To find the pressure that gives Si2Ge3Sn (P3m1) a volume per atom of 23.952 Å³ (within 0.070 Å³), I ran a series of PBE calculations in GPAW. Runs can be set up at 0, 1, 2 and 3 GPa, but not at any setting other than these.

The first calculation is at 0 GPa and yields 24.546 Å³.
The value so far is too high. Since pressure lowers the volume per atom, the next setting to try is 1 GPa, which gives 24.162 Å³.
The linear estimate from the last two runs is about 1.5 GPa. The nearest setting I can use is 2 GPa, and it gives 23.807 Å³.
No setting hits the target. The target of 23.952 Å³ lies between the results for 1 GPa and 2 GPa, which are neighbouring settings, but neither result is within tolerance. The closest is 2 GPa, with 23.807 Å³. A straight line between the two results reaches the target at about 1.6 GPa.

The full list of runs, in the order they were carried out, is below.

\begin{tabular}{lr}
\hline
pressure (GPa) & volume per atom (Å³) \\
\hline
0 & 24.546 \\
1 & 24.162 \\
2 & 23.807 \\
\hline
\end{tabular}